# Which biaxial strain in the (111) plane puts the Fermi velocity of Au (fcc) where I want it

Target for Au (fcc): a Fermi velocity of 13.353 ×10⁵ m/s, within 0.005 ×10⁵ m/s. I change the biaxial strain in the (111) plane and calculate each setting with PBEsol in GPAW 26.7.0. The settings open to me are -1.5, -0.75, 0, +0.75 and +1.5 %, and nothing else.

The first run, at 0 %, gives 13.383 ×10⁵ m/s. Too high. With a single point I cannot tell the direction, so I tried +0.75 % as well and got 13.371 ×10⁵ m/s. The last two runs, joined by a straight line, point to about +1.88 %. The closest I can take is +1.5 %, which gives 13.356 ×10⁵ m/s. Close enough to 13.353 ×10⁵ m/s. Search done.

The table below collects the runs from this entry in the order I ran them.

| strain (%) | mean Fermi velocity (×10⁵ m/s) |
|---|---|
| 0 | 13.383 |
| 0.75 | 13.371 |
| 1.5 | 13.356 |